Using PBE+D3(BJ) in VASP 6.6.1, we search 14 sheets that contain oxygen for one with an electron affinity of 2.22 eV, allowing a deviation of 0.20 eV. Candidates are calculated one at a time. From earlier calculations, the candidates have the following values of band gap.

```
candidate                         form  band gap (eV)
Mg4H2O5                       2 layers            2.6
PtO2       parallel, O over a deeper O            1.5
Hg3B2O6                       2 layers            3.0
HfO2                          3 layers            4.7
V2WMoO10                  single layer            0.2
TeSeO6                    single layer            2.4
ZrV2H2O6                  single layer            2.8
MgCdH4O4                      2 layers            2.5
Si3As2O9                      2 layers            5.1
ZrHfO4                        2 layers            4.4
Ta2Mo2O11                 single layer            2.7
Tl2O                      single layer            1.0
LaIO                          2 layers            3.3
Ge2CO2                    single layer            1.7
```

Earlier results for sheets that contain oxygen show that those with a larger band gap mostly have a smaller electron affinity. We use this to guide the choice of the next candidate.

We begin with ZrV2H2O6. Its electron affinity comes out as 5.05 eV. Too high. The next choice is Si3As2O9, with a larger band gap of 5.1 eV, and it yields 1.50 eV. The linear estimate from the last two results is a band gap of about 4.6 eV. The closest remaining candidate is HfO2, with 4.7 eV, and it yields 3.16 eV. After three runs, the search ends without a match. From the results so far and the rule that guided the search, the crystal we are looking for should have a band gap between 4.7 eV and 5.1 eV. However, none of the untried candidates falls in that range. The closest result was that of Si3As2O9, at 1.50 eV.